The question is which of 14 films with (100) faces has a minimum direct gap equal to 1.3 eV to within 0.1 eV. Candidates are calculated one after another with PBE, using the unnamed plane-wave code.

Table: mean nearest-neighbour distance of each candidate, taken from earlier calculations.

```
candidate        crystal structure    film  mean nearest-neighbour distance (Å)
AuPS4(100)                     I-4   9.8 Å                                2.118
BeCdSn2P4(100)                 I-4   5.7 Å                                2.311
SnO2(100)                   rutile  12.1 Å                                2.062
CsAuBr3(100)                I4/mmm  11.9 Å                                2.755
Cu2GeSe3(100)                 Imm2   4.0 Å                                2.346
ZrO2(100)                 P4_2/nmc   5.4 Å                                2.062
MgZn3Cd2O6(100)                 C2  10.1 Å                                1.986
Sc2GeTe3Se(100)               Imm2  14.5 Å                                2.730
ZrHfO4(100)                   P2_1  15.3 Å                                2.060
Sr2ZrTiO6(100)                I4/m   5.7 Å                                2.023
Al4GaP5(100)                  Imm2   5.8 Å                                2.355
SrTiO3(100)                 I4/mcm   5.6 Å                                1.973
CO2(100)                  P4_12_12  10.2 Å                                1.323
Sc3Al2N5(100)                 C2/m  13.9 Å                                2.039
```

Selection rule, valid for films with (100) faces: a larger mean nearest-neighbour distance mostly indicates a smaller minimum direct gap, according to earlier results.

Starting with CsAuBr3(100), the calculation yields a minimum direct gap of 0.9 eV.

The value is too low. Sc2GeTe3Se(100), with its smaller mean nearest-neighbour distance of 2.730 Å, is calculated next and yields 0.7 eV.

The result for Sc2GeTe3Se(100) moved away from the target, contrary to the rule of thumb. Mean nearest-neighbour distance therefore does not determine the outcome alone. The search continues. Since the value falls short of the target, the search moves to a smaller mean nearest-neighbour distance. Al4GaP5(100), at 2.355 Å, gives 0.6 eV.

For Al4GaP5(100), the deviation from the target increased, against the expected tendency. This shows that mean nearest-neighbour distance is not the only factor. The search proceeds. To raise the result, AuPS4(100) is chosen, whose mean nearest-neighbour distance is smaller (2.118 Å). Its value is 0.9 eV.

Linear estimate: target at mean nearest-neighbour distance ≈ 1.802 Å. Nearest remaining candidate: SrTiO3(100), mean nearest-neighbour distance 1.973 Å. Result: 3.1 eV.

Above target. Selecting a larger mean nearest-neighbour distance: SnO2(100), mean nearest-neighbour distance 2.062 Å, result 1.3 eV.

The result agrees with the target of 1.3 eV within the tolerance. This crystal is therefore the one sought, found after six runs.